Reaching a wanted lattice parameter a in LaVO4 (I4_1/amd): a scan of the pressure

Calculations with mBEEF in VASP 6.6.1 are used to find the pressure at which LaVO4 (I4_1/amd) has a lattice parameter a of 7.44 Å, to within 0.01 Å. The choice is limited to 0, 1.5, 3 and 4.5 GPa, because runs were possible only at these settings.

The search begins at 0 GPa, and the result there is 7.48 Å. Up to this point the value was too high. It is known that pressure usually shortens the lattice parameters, so the search moved to 3 GPa and obtained 7.40 Å. A linear estimate based on the last two runs points to about 1.5 GPa. We therefore run at 1.5 GPa, the closest available setting, and obtain 7.44 Å. This meets the target within the tolerance, which ended the search.